Matching a target density of states near the Fermi level among crystals of space group P-6m2 that contain carbon

Which of 10 crystals of space group P-6m2 that contain carbon has a density of states near the Fermi level of 0.37 states/eV per atom, within 0.02 states/eV per atom? The density of states near the Fermi level is calculated for one candidate at a time with LDA in CP2K 2026.2.

Earlier calculations give the volume per atom for each candidate. They are listed below.

| candidate | volume per atom (Å³) |
|---|---|
| Cr4GaSiC2 | 10.3 |
| Cr4AlGaC2 | 10.5 |
| Ti4AlGeC2 | 13.0 |
| Na6SeC | 21.2 |
| Ti4AlSnC2 | 13.7 |
| Cr4GaTlC2 | 11.5 |
| Cr4GaInC2 | 11.2 |
| Ti4AlGaC2 | 13.1 |
| Ti4AlPbC2 | 13.9 |
| Ti4AlSiC2 | 12.8 |

For crystals of space group P-6m2 that contain carbon, earlier results link volume per atom and density of states near the Fermi level. A larger volume per atom usually comes with a lower density of states near the Fermi level. The next candidate is chosen on this basis. The first calculation, for Cr4GaTlC2, gives 0.98 states/eV per atom. The result lies above the target. Next is Na6SeC, with a larger volume per atom of 21.2 Å³. It gives 0.17 states/eV per atom. This is below the target. A candidate with a smaller volume per atom is needed, and Ti4AlPbC2 (13.9 Å³) is chosen. It gives 0.33 states/eV per atom. Joining the last two results with a straight line gives a target volume per atom of about 12.1 Å³. Next is Ti4AlSiC2, the closest left at 12.8 Å³. It gives 0.37 states/eV per atom. Its value meets the target of 0.37 states/eV per atom. This is the crystal that was looked for.